## Screening crystals of space group R3 for formation energy

The aim is a crystal among 12 crystals of space group R3 whose formation energy is -0.891 eV/atom, within 0.090 eV/atom. The formation energy is obtained with PBEsol in VASP for one candidate after another.

The mean atomic mass is already known for each candidate:

| candidate | mean atomic mass (u) |
|---|---|
| LaInNi2O6 | 46.7 |
| GaIn6As7 | 91.6 |
| AlGa5Sb6 | 92.2 |
| Fe3RuSn4 | 92.9 |
| MnFeCo6Si8 | 43.1 |
| MgTiBi2S6 | 68.2 |
| MgZn5S6 | 45.3 |
| TiZn2SiO6 | 30.3 |
| AlGa5Sb3As3 | 80.5 |
| PtIr3Sn4 | 155.8 |
| YSc3O6 | 32.0 |
| ScGaBi2O6 | 62.9 |

The choice among crystals of space group R3 is guided by earlier results. Within crystals of space group R3, a higher mean atomic mass mostly comes with a higher formation energy.

First, YSc3O6 is calculated: -3.580 eV/atom.

The result falls short of the target. Fe3RuSn4, whose mean atomic mass is higher at 92.9 u, follows and gives 0.075 eV/atom.

A straight line through the last two points suggests a mean atomic mass of about 76.8 u, so AlGa5Sb3As3, with 80.5 u, is next. It gives -0.172 eV/atom.

A straight line through the last two results puts the target at a mean atomic mass of about 44.4 u. MgZn5S6 comes nearest among those left, at 45.3 u, and gives -0.907 eV/atom.

This crystal meets the target of -0.891 eV/atom, so the search stops here.